The task is to find, among 10 crystals of space group I2_12_12_1, a crystal whose band gap is 1.2 eV, to within 0.1 eV. Each candidate is calculated in turn with PBE+D3(BJ) in GPAW. These calculations start from structures that had been relaxed with PBE, not with the method used for the values themselves.

The following table lists the candidates together with their mean atomic mass, which is already known.

| candidate | mean atomic mass (u) |
|---|---|
| GaInAsP | 72.6 |
| AlCuAsBr | 61.3 |
| ZnPbAsP | 94.6 |
| ZnSiAsP | 49.8 |
| InCuTeS | 84.5 |
| ZnSnAsP | 72.5 |
| AlGa3Sb2P2 | 67.7 |
| ZnCdSeS | 72.2 |
| GaCuAsCl | 60.9 |
| ZnGeAsP | 61.0 |

Earlier results for crystals of space group I2_12_12_1 show that those with a higher mean atomic mass mostly have a smaller band gap, and this guides the choice of candidates.

We begin with AlGa3Sb2P2. Its band gap comes out as 0.2 eV.

Below the target: a lower mean atomic mass is needed, and GaCuAsCl, at 60.9 u, gives 0.2 eV.

As the value falls short of the target, a crystal with a lower mean atomic mass is chosen next. This is ZnSiAsP, at 49.8 u, and the result is 1.2 eV.

With this result the search ends: this crystal is the one that was looked for.